Which of the crystals of space group F-43m that contain oxygen has the mean nearest-neighbour distance we want

Which of these 13 crystals of space group F-43m that contain oxygen has a mean nearest-neighbour distance of 2.178 Å, within 0.010 Å? We'll check them one by one, using SevenNet-l3i5 in SevenNet 0.13.0. The table lists the mean atomic mass for each candidate. We have those numbers already.

```
candidate   mean atomic mass (u)
SrCaHfSnO6                  52.1
Zn4SiSnO8                   38.3
Li5V4O8                     21.6
BaSrHfTiO6                  54.7
HfSiO4                      45.1
BaNaZrTaO6                  52.8
SrLiZrNbO6                  37.5
BaCaZrNbO6                  45.8
ZnGa4CdO8                   41.8
CsSrNbWO6                   59.3
BaCaInRuO6                  48.9
SrCaHfPbO6                  60.9
BaNaLaTeO6                  52.3
```

Earlier results on crystals of space group F-43m that contain oxygen tell us something. Mean atomic masses and mean nearest-neighbour distances mostly rise together there. A higher mean atomic mass points to a larger mean nearest-neighbour distance. That guides the search.

For SrCaHfPbO6, the mean nearest-neighbour distance is 2.239 Å. That's our starting point. Above target. Next is BaSrHfTiO6, whose mean atomic mass is lower, at 54.7 u. We get 2.181 Å. So this is the crystal we were looking for.